# The volume per atom of TiRh (P4/mmm) as a function of biaxial strain in the (001) plane

Using r2SCAN in VASP 6.6.1, we search for the biaxial strain in the (001) plane that gives TiRh (P4/mmm) a volume per atom of 14.87 Å³, within a tolerance of 0.01 Å³. Calculations can be done at -2, -1, 0, +1 and +2 % and at no other settings.

The first run, at 0 %, gives 14.76 Å³. We are too low at the moment. Recall that stretching a crystal usually gives it more volume. Following that, we try +1 % next, which gives 14.85 Å³. Right direction, too small a step. Going on to +2 % gives 14.90 Å³. No setting works here. The settings +1 % and +2 % are neighbours, and the target 14.87 Å³ falls between their results without either being close enough. The best we can do is +1 %, at 14.85 Å³. Interpolating linearly, the target would be hit at about +1.4 %.